Crystals that contain tin screened for a target volume per atom

One candidate at a time, r2SCAN+rVV10 calculations in VASP are used to find which of 11 crystals that contain tin reaches a volume per atom of 21.190 Å³, to within 0.500 Å³.

Already available for all candidates is the mean atomic mass:

```
candidate  structure  mean atomic mass (u)
Ba2ZrSnO6      Fm-3m                 58.06
SnPbSe2         Amm2                120.96
Sn2SeS3         P3m1                 68.76
SiSn        wurtzite                 73.40
SnS2           I-42d                 60.94
Rb2SnBr6       Fm-3m                 85.45
SnPb       rock salt                162.95
SiSn              Cm                 73.40
PtSnS4          P3m1                 73.67
TaSnSe4        P-6m2                102.59
GeSn4C3          R3m                 72.94
```

Previous results show that, for crystals that contain tin, the mean atomic masses and volumes per atom mostly rise together: a higher mean atomic mass goes with a larger volume per atom. The choice was made accordingly.

First run, SnPb: volume per atom 30.450 Å³.

Above target, hence a candidate with a lower mean atomic mass: TaSnSe4 (mean atomic mass 102.59 u) gives 23.924 Å³.

From a straight line through the latest two points, a mean atomic mass of about 77.30 u is expected. PtSnS4 (73.67 u) is calculated next: 21.159 Å³.

This matches the target within the tolerance, and the search ends with this crystal.